**Finding the biaxial strain in the (100) plane that gives InAu7O4 (C2/m) a target in-plane stress**

At which biaxial strain in the (100) plane does the in-plane stress of InAu7O4 (C2/m) come to 0.229 GPa, within 0.030 GPa? Calculations with PET-MAD-S 1.6 in UPET 0.3.1 answer the question. A run is possible at -2, -1, +1 and +2 %, and at no setting in between or beyond.

Starting at -2 %, the calculation gives -0.287 GPa. So far the result is too low. Because more stretching needs more tensile stress, the next run uses +1 % and obtains 0.236 GPa. That matches the target of 0.229 GPa within the tolerance, and the search ends after two runs. Interpolating the results, we estimate that exactly 0.229 GPa occurs at about +0.96 %.